The task was to find, among 14 crystals of space group Im-3m that contain oxygen, one whose lattice parameter a was 8.2992 Å within 0.0300 Å. Candidates were calculated one at a time with PBE in VASP.

For guidance, the mean atomic mass was already available for every candidate, as listed.

| candidate | mean atomic mass (u) |
|---|---|
| Re3MoO12 | 52.91 |
| La4Al3FeO12 | 44.22 |
| Ba4HfSn3O12 | 63.80 |
| ReW3O12 | 58.11 |
| LaY3Al4O12 | 35.28 |
| Ba4TiSn3O12 | 57.27 |
| K3W4O12 | 54.98 |
| Sr4Zr3TiO12 | 43.20 |
| Ba3SrHf4O12 | 70.28 |
| Ba4Sn3PbO12 | 65.23 |
| BaSr3Hf4O12 | 65.31 |
| Ba4ZrSn3O12 | 59.43 |
| La4AlFe3O12 | 47.11 |
| La3YAl4O12 | 40.28 |

The choice was guided by earlier results for crystals of space group Im-3m that contain oxygen: a higher mean atomic mass mostly went with a larger lattice parameter a. The search began with La4AlFe3O12, at 7.7155 Å. To bring the value up, we picked Ba4HfSn3O12, with a higher mean atomic mass of 63.80 u, and obtained 8.3794 Å. The linear estimate pointed to a mean atomic mass of about 61.78 u. Among the remaining candidates, Ba4ZrSn3O12 was nearest with 59.43 u, and it gave 8.3969 Å. Ba4ZrSn3O12 did not follow the rule of thumb, and its result moved away from the target. The mean atomic mass was clearly not all that mattered, and we kept going. Since the result was too high, we chose Ba4TiSn3O12, with a lower mean atomic mass of 57.27 u. It gave 8.2996 Å. This was the crystal the search had been looking for, found after four runs.